### Matching a target maximum atomic spin moment within films that contain palladium

This search covers 14 films that contain palladium. It looks for a maximum atomic spin moment of 2.97 μB, within 0.10 μB. Each run is a PBEsol calculation in VASP 6.6.1 for a single candidate.

Earlier calculations give the density of states near the Fermi level for every candidate. The table lists them.

```
candidate	crystal structure	film	DOS within 0.2 eV of the Fermi level (states/eV per atom)
Ni4PdPt(110)	–	8 Å, Pd at the surface	1.7
CrPdSb2(10-10)	–	7 Å, Sb at the surface	0.5
Ni3Pd(010)	P2_1/m	3.6 Å	1.7
Mn3AuPd2(010)	Cmmm	12.0 Å	0.7
FePd3(111)	Cu3Au type	8.8 Å	0.9
Ni3Pd2(001)	Immm	13.3 Å	1.7
MnFeNiPd(110)	P4mm	3.8 Å	0.9
Co2Pd4Si3(010)	Amm2	10.3 Å	0.7
Co3PdPt2(110)	–	11 Å, Pd at the surface	1.3
Ni5Pd2(100)	C2/m	8.0 Å	1.8
MnCoNiPd(110)	Pmm2	6.4 Å	1.0
Co3Pd2(110)	I4/mmm	3.7 Å	1.3
Fe2Co4Pd3(001)	–	12 Å, Fe at the surface	1.2
Ni4Pd(100)	C2/m	10.8 Å	1.7
```

For films that contain palladium, earlier results link the density of states near the Fermi level to the maximum atomic spin moment. A higher density of states near the Fermi level mostly means a smaller maximum atomic spin moment. Candidates are chosen accordingly.

First, Co3Pd2(110) is tried. Its maximum atomic spin moment is 1.99 μB.

Too low. The next pick is FePd3(111), whose density of states near the Fermi level is lower, at 0.9 states/eV per atom. It gives 3.26 μB.

A straight line through the last two results puts the target at a density of states near the Fermi level of about 1.0 states/eV per atom. Among those left, MnCoNiPd(110) comes nearest, at 1.0 states/eV per atom. It gives 3.73 μB.

The result for MnCoNiPd(110) moved away from the target. This goes against the rule of thumb. The density of states near the Fermi level is not all that counts. Since the value is too high, Fe2Co4Pd3(001) follows. Its density of states near the Fermi level of 1.2 states/eV per atom is higher. The calculation gives 3.00 μB.

This crystal matches the target of 2.97 μB. The search is complete after four runs.